**Target bulk modulus among crystals of three elements**

Among 14 crystals of three elements, the workflow seeks one with a bulk modulus within 10.00 GPa of 132.18 GPa, calculating the bulk modulus with PET-OMat-S in UPET 0.3.1 for one candidate at a time.

Earlier calculations give the volume per atom of each candidate:

```
candidate,structure,volume per atom (Å³)
ScGa5N6,Cm,12.2
V6PN2,P-31c,11.8
ZrNb6N7,R-3m,11.2
TiCo3C,Pm-3m,10.6
W3MoN4,Pmn2_1,10.3
CsLuS2,R-3m,28.1
YbMnO2,R-3m,12.4
Mg5Se3S2,I-4m2,25.4
ZrHf3N4,C2/m,11.8
NbPt2Si3,Pmc2_1,15.6
Co4NiSi10,C2/m,12.8
TaMo3N4,P-3m1,10.3
TaNbO4,I4_1md,12.2
ZrMoP2,Imm2,16.4
```

For crystals of three elements, the bulk modulus is mostly lower where the volume per atom is larger, according to earlier results. The next candidate is chosen on this basis.

First, TiCo3C is calculated. Its bulk modulus is 219.02 GPa. To lower the result, NbPt2Si3 is tried, with a larger volume per atom of 15.6 Å³. It gives 164.06 GPa. From a straight line through the last two runs, the target lies near a volume per atom of 18.5 Å³. ZrMoP2 (16.4 Å³) is nearest among the rest and gives 157.20 GPa. Next, with a larger volume per atom: Mg5Se3S2 (25.4 Å³), giving 48.99 GPa. After four runs, the search stops with no crystal found. The results and the guiding rule place the required volume per atom between 16.4 Å³ and 25.4 Å³. None of the remaining candidates lies there, and the nearest value obtained is 157.20 GPa, for ZrMoP2.